Dependence of the minimum direct gap of GaBN2 (Pmm2) on pressure

The target is a minimum direct gap of 2.75 eV for GaBN2 (Pmm2), within 0.01 eV. The corresponding pressure is located by a sequence of r2SCAN calculations in VASP. All values refer to crystal structures that had been relaxed with r2SCAN+rVV10 in an earlier step. The available runs are restricted to 0, 1.5, 3 and 4.5 GPa, and no intermediate settings can be computed.

The search begins at 3 GPa, where the value is 2.81 eV.
This exceeds the target. To establish which way the value changes, a second run is made at 1.5 GPa, with the result 2.75 eV.
The target, 2.75 eV, is thus reached within the tolerance after two runs.